For HfO2 (P4_2/nmc), the share of Hf replaced by Ti was sought at which the band gap equals 3.375 eV to within 0.070 eV, using CP2K with PBEsol. The runs are restricted to the settings 0, 25, 50, 75 and 100 %.

Starting at 50 % gave 3.187 eV. As the result lies below the target and the trend is not yet known, a second point was calculated at 75 %, with the result 2.479 eV. The change went the wrong way, so 25 % was calculated next, on the other side, giving 3.359 eV. This lies within the tolerance, and the search was completed.